Among 12 films that contain mercury, the search looks for one with a band gap of 0.346 eV (within 0.050 eV). Each candidate is calculated separately with PBEsol in Quantum ESPRESSO 7.5. The table below lists the mean nearest-neighbour distance of each candidate, taken from earlier calculations.

| candidate | crystal structure | film | mean nearest-neighbour distance (Å) |
|---|---|---|---|
| MgHg2SeS2(11-20) | P3m1 | 4.2 Å | 2.39 |
| HgCdTe2(100) | Pmn2_1 | 9.2 Å | 2.77 |
| HgS(10-10) | wurtzite | 7.2 Å | 2.46 |
| ZnHgSe2(11-20) | P3m1 | 6.2 Å | 2.45 |
| Hg3SeS2(100) | I-4m2 | 8.4 Å | 2.50 |
| CdHg4Te5(11-20) | R3m | 9.2 Å | 2.77 |
| ZnBeHgTe3(010) | Cm | 8.5 Å | 2.50 |
| Hg2TeS(11-20) | R3m | 8.8 Å | 2.56 |
| Hg5Te4Se(010) | Cm | 4.6 Å | 2.69 |
| Ca3Hg2(100) | P4/mbm | 12.6 Å | 3.12 |
| HgTe(10-10) | wurtzite | 12.0 Å | 2.78 |
| Hg5Se2S3(11-20) | R3m | 8.5 Å | 2.50 |

Within films that contain mercury, previous results show an opposite trend between the two properties: as the mean nearest-neighbour distance increases, the band gap mostly decreases. The next candidate is chosen with this in mind. First, HgS(10-10) is calculated. Its band gap is 0.618 eV. Too high, so the next choice is Hg2TeS(11-20), whose mean nearest-neighbour distance is larger (2.56 Å). The result is 0.657 eV. The result for Hg2TeS(11-20) moved away from the target, against the rule of thumb. So the mean nearest-neighbour distance is not all that counts, and the search continues. To bring the result down, the search picks a crystal with a larger mean nearest-neighbour distance: Hg5Te4Se(010) (2.69 Å). It gives 1.244 eV. Contrary to the rule of thumb, Hg5Te4Se(010) moved the result away from the target. The mean nearest-neighbour distance alone does not decide the outcome, and the search goes on. To bring the result down, the search picks a crystal with a larger mean nearest-neighbour distance: Ca3Hg2(100) (3.12 Å). It gives 0.000 eV. The last result is too low, so a crystal with a smaller mean nearest-neighbour distance is next: HgTe(10-10), whose mean nearest-neighbour distance is 2.78 Å. It gives 0.349 eV. This is the crystal that was looked for, found after five runs.